The question is which of 12 crystals that contain nitrogen reaches a transverse speed of sound of 4.157 km/s, within 0.080 km/s. Candidates are calculated one after another using MACE-MPA-0 in MACE.

Known mean atomic mass of each candidate:

| candidate | mean atomic mass (u) |
|---|---|
| Hf6NbVN8 (P2/m) | 82.9 |
| La3AlN (Pm-3m) | 91.5 |
| Zn2SiGeN4 (Pc) | 35.9 |
| Ta2WMoN4 (Pmm2) | 87.2 |
| Zr2HfCN2 (P3m1) | 66.8 |
| Ta2V2CN3 (C2/m) | 64.7 |
| Sc5Al2N7 (I-4m2) | 26.9 |
| TaNbN2 (Pm) | 75.5 |
| YSc3AlN5 (R3m) | 32.1 |
| Y3InN (Pm-3m) | 79.1 |
| Ta3NbN4 (P3m1) | 86.5 |
| Y3Sc2AlN6 (Cm) | 39.0 |

Guide for the choice: in earlier results for crystals that contain nitrogen, mean atomic mass and transverse speed of sound mostly move in opposite directions, a higher mean atomic mass with a lower transverse speed of sound.

Hf6NbVN8 is calculated first and gives 3.117 km/s.

That is below the target, so the next candidate should have a lower mean atomic mass: Ta2V2CN3, whose mean atomic mass is 64.7 u. It gives 3.542 km/s.

Linear estimate from the last two results: a mean atomic mass of about 38.4 u. Next is Y3Sc2AlN6 (39.0 u), the closest left, with 4.143 km/s.

This is the crystal sought, and the search ends.